**The strain normal to the plane of CaPbF4 (R-3m) as the biaxial strain in the (0001) plane is varied**

This section finds the biaxial strain in the (0001) plane that gives CaPbF4 (R-3m) a strain normal to the plane of −1.01 %, within 0.20 %. All runs used PET-MAD-S 1.6 as implemented in UPET. Only -2, -1, +1 and +2 % are available as settings for the runs.

A first calculation at +2 % yields −1.86 %. The current result is too low. Because a crystal that is stretched in a plane usually gets thinner across it, the search moved to +1 %, which gave −0.95 %. The result is close enough to −1.01 %, so no further runs were needed. By interpolation, the value would be exactly −1.01 % at about +1.07 %.